### Protocol: selecting one of the films with (110) faces by its electron affinity

I want to find, among 10 films with (110) faces, one with an electron affinity of 2.7 eV, within 0.1 eV. I compute the candidates one after another with AM05 in SIESTA. Known values of the band gap, from earlier calculations, for each candidate:

```
candidate     crystal structure                     film  band gap (eV)
HfO2(110)              I4_1/amd                    5.7 Å          4.114
InN(110)            zinc blende                   12.5 Å          0.428
ZnSnSb2(110)              I-42d                    8.8 Å          0.166
CsKI2(110)                    –   11 Å, K at the surface          3.610
MgF2(110)                rutile                   16.4 Å          5.737
CsI(110)                      –  11 Å, Cs at the surface          3.891
CsTlI2(110)                   –  11 Å, Tl at the surface          2.801
CsRbI2(110)                   –  11 Å, Rb at the surface          3.689
NaBr(110)             rock salt                    6.3 Å          3.687
YInP2(110)                    –    8 Å, Y at the surface          0.516
```

For films with (110) faces, earlier results show the band gap and the electron affinity mostly moving in opposite directions: a larger band gap, a smaller electron affinity. I choose the candidates with this in mind.

Run 1: CsKI2(110), with an electron affinity of 1.4 eV. The value is below the target. I move to YInP2(110), whose band gap is smaller (0.516 eV), and obtain 3.7 eV. Too high. The next candidate has a larger band gap: CsTlI2(110) (2.801 eV). The result is 2.8 eV. With this crystal the target is met, and I end the search after three runs.